The task is to find, among 14 crystals of space group P2_1/c, a crystal whose formation energy is -0.761 eV/atom within 0.100 eV/atom. Each candidate is calculated in turn with PBEsol, using VASP. The mean nearest-neighbour distance of every candidate is already known from earlier calculations. The table lists these values.

\begin{tabular}{lr}
\hline
candidate & mean nearest-neighbour distance (Å) \\
\hline
NbNO & 2.004 \\
Sr2CaWO6 & 2.078 \\
CdP4 & 2.270 \\
TaFeO4 & 1.980 \\
KSb & 3.187 \\
CaLa2NbO6 & 2.130 \\
RbAlBr4 & 2.602 \\
Ca2GeO4 & 1.916 \\
PtSeS & 2.291 \\
NbGaO4 & 1.993 \\
CsGaSe3 & 2.630 \\
PdPtTe4 & 2.705 \\
WTeO6 & 1.905 \\
IrP2 & 2.256 \\
\hline
\end{tabular}

Earlier results hold a useful trend for crystals of space group P2_1/c. Their formation energies mostly rise with their mean nearest-neighbour distances, so a larger mean nearest-neighbour distance points to a higher formation energy, and this guides the choice. The first candidate is RbAlBr4, with a formation energy of -1.415 eV/atom. The result is too low. With a larger mean nearest-neighbour distance of 2.630 Å, CsGaSe3 is next and gives -0.774 eV/atom. That meets the tolerance. The search ends here after two runs.